## Finding the biaxial strain in the (100) plane that gives Ag2PdSn (Pm) a target volume per atom

The volume per atom of Ag2PdSn (Pm) should come to 17.333 Å³, within 0.009 Å³. I search over the biaxial strain in the (100) plane, with PBEsol in SIESTA. I have no settings other than -1.5, -1, -0.5 and 0 % to work with.

I begin with 0 % and get 17.403 Å³. The value so far is too high. Since stretching a crystal usually gives it more volume, I moved to -1 %, which gave 17.281 Å³. From a straight line through the last two runs: about -0.57 %. Next run at -0.5 %, the closest I can use. Result: 17.338 Å³. This result is within the tolerance, so no further runs are needed.